Finding the strain along [11-20] under uniaxial stress that gives AlBiO3 (R3m) a chosen volume per atom

This search uses PBE in VASP 6.6.1 to find the strain along [11-20] under uniaxial stress at which AlBiO3 (R3m) reaches a volume per atom of 11.64 Å³ within 0.01 Å³. The available settings are -0.75, 0, +0.75 and +1.5 %. Any answer therefore has to be one of these values.

To start, we try 0 %, which gives 11.54 Å³. The result so far is too low. Since stretching a crystal usually gives it more volume, the next setting should lie on the side that corrects this, so we ran +0.75 %, which gave 11.58 Å³.

From a linear estimate based on the last two runs, about +1.87 % should reach the target. The closest setting available is +1.5 %, giving 11.63 Å³. This meets the target within the tolerance, and the search stops here. All together, three runs were made.

The next table gathers the runs from this section in the sequence in which they were done.

```
strain (%)	volume per atom (Å³)
0	11.54
0.75	11.58
1.5	11.63
```